**Determination of the pressure that gives Zr2HfGeO8 (Amm2) a prescribed lattice parameter a**

This entry determines the pressure at which Zr2HfGeO8 (Amm2) attains a lattice parameter a of 3.5780 Å, within a tolerance of 0.0010 Å. The calculations use r2SCAN and were run in VASP 6.6.1. It should be understood that results can be obtained solely at 0, 1.5, 3, 4.5 and 6 GPa.

A first calculation at 0 GPa yields 3.5807 Å.

The next run uses 1.5 GPa and gives 3.5747 Å. This setting was chosen because the value so far was too high, and pressure usually shortens the lattice parameters. The search ends without a setting that satisfies the tolerance. The closest result, 3.5807 Å, belongs to 0 GPa. The target of 3.5780 Å lies between the results for 0 GPa and 1.5 GPa, and a straight line between them meets it at about 0.7 GPa.